# Which of the crystals that contain lutetium meets the maximum zone-centre phonon frequency without LO shift target

Among 10 crystals that contain lutetium, one with a maximum zone-centre phonon frequency without LO shift of 817.32 cm⁻¹, within 20.00 cm⁻¹, is sought. Each candidate gets its own PET-OMat-S calculation in UPET. Earlier calculations give the volume per atom of every candidate:

```
candidate,volume per atom (Å³)
Lu2TiCoO6 (Fm-3m),11.167
LiLu4InS8 (F-43m),24.001
LiLu4ScS8 (F-43m),23.808
LuW6Sn6 (P6/mmm),19.900
SrLuFe2O5 (P4/mmm),12.588
LuMn2Sb2 (P-3m1),23.874
LuCuBrN (P3m1),18.616
LuPd3 (Cu3Au type),16.931
LuScAl4O8 (C2/m),11.237
LuSc3N (Pm-3m),19.902
```

For crystals that contain lutetium, earlier calculations found a lower maximum zone-centre phonon frequency without LO shift mostly where the volume per atom is larger. The next candidate is picked on that basis. A first calculation for LuSc3N gives 282.26 cm⁻¹. That is below the target, so the next candidate should have a smaller volume per atom: Lu2TiCoO6, whose volume per atom is 11.167 Å³. It gives 827.50 cm⁻¹. Close enough to 817.32 cm⁻¹, so this crystal is the one looked for.